This section determines the strain along [010] under uniaxial stress for which the transverse strain of Ti2Ta3C5 (C2/m) is 0.168 % within 0.020 %. All runs use PBEsol in SIESTA. Runs are available at -1.5, -0.75, +0.75 and +1.5 % and at no intermediate or further settings.

A first run at +1.5 % results in -0.199 %. The result so far is too low. Since a crystal that is stretched in one direction usually shrinks across it, the next run used -0.75 %, which gave 0.109 %. A linear estimate from the last two results gives about -1.18 %. The closest setting that can be used is -1.5 %, and it gives 0.224 %. The search ends without a setting that fits. Between -1.5 % and -0.75 %, two neighbouring settings, the result passes 0.168 %, yet neither is close enough. The best is -1.5 % at 0.224 %. Interpolating linearly gives about -1.13 % for the target.